The target is a mean nearest-neighbour distance of 1.968 Å ± 0.001 Å for AlGaIn2O6 (R3). The required pressure is found from PBE runs in VASP. The accessible settings are restricted to 0, 2.5, 5, 7.5 and 10 GPa.

The run at 10 GPa returns 1.947 Å. With the value too low, the next step follows from physics: pressure usually brings the atoms closer together. Hence 5 GPa, giving 1.961 Å. From a straight line through the last two points, the target lies near 2.5 GPa. The run at 2.5 GPa, closest to it, yields 1.968 Å. This meets the target of 1.968 Å within tolerance, ending the search after three runs.